I go through 14 crystals of space group P-4m2 one by one, calculating the elastic constant C13 with PBEsol in VASP, until one is within 4.00 GPa of 45.99 GPa. I collect the mean nearest-neighbour distance of each candidate from earlier calculations in the table below.

```
candidate  mean nearest-neighbour distance (Å)
ZnCdO2                                   2.036
Si5Sn3                                   2.514
HfMoN2F2                                 2.143
YGaN2                                    2.064
Cd4Se3S                                  2.599
RbCaInP2                                 2.855
YInN2                                    2.202
ZnCdTe2                                  2.685
WSiC2                                    1.940
YAlN2                                    2.025
SiGe2C                                   2.141
B2PN                                     1.728
AlInP2                                   2.420
Pt2NCl                                   2.121
```

My choice follows earlier results for crystals of space group P-4m2, in which a larger mean nearest-neighbour distance mostly came with a lower elastic constant C13.

I start with RbCaInP2: 10.58 GPa. Too low, so next a crystal with a smaller mean nearest-neighbour distance: Cd4Se3S, at 2.599 Å. It gives 48.53 GPa. This crystal meets the target of 45.99 GPa, and the search is over.